Target elastic constant C11: candidates among crystals with the zinc-blende structure

Among 10 crystals with the zinc-blende structure, we look for an elastic constant C11 of 48.82 GPa within 10.00 GPa, calculating one candidate after another with PET-OMat-S in UPET 0.3.1.

Earlier calculations already provide the mean nearest-neighbour distance for every candidate, listed here.

| candidate | mean nearest-neighbour distance (Å) |
|---|---|
| ZnO | 2.00 |
| NaI | 3.10 |
| MgO | 2.00 |
| TiC | 2.05 |
| CdSe | 2.69 |
| CaTe | 3.08 |
| BP | 1.97 |
| GeSn | 2.69 |
| AlN | 1.91 |
| CuBr | 2.47 |

In earlier results for crystals with the zinc-blende structure, the mean nearest-neighbour distance and the elastic constant C11 mostly moved in opposite directions, with a larger mean nearest-neighbour distance matching a lower elastic constant C11. This informs which candidate comes next.

Starting with ZnO, we obtain 156.91 GPa. To bring the value down, the next candidate has a larger mean nearest-neighbour distance. This is CdSe at 2.69 Å, giving 56.81 GPa. This crystal falls within the tolerance and is therefore the match. The search took two runs.